The search concerns AlSb (zinc blende) and asks which biaxial strain in the (001) plane brings its density to 4.16 g/cm³, within 0.01 g/cm³. The answer is obtained from MACE-MPA-0 calculations in MACE 0.3.16. Calculations are available only at -0.8, 0, +0.8 and +1.6 %.

The first run, at 0 %, gives 4.13 g/cm³. So far the result is too low. It is known that stretching a crystal usually lowers its density. The search therefore moves to -0.8 %, and the result there is 4.16 g/cm³. The result meets the target of 4.16 g/cm³ within the tolerance, so the search stops after two runs.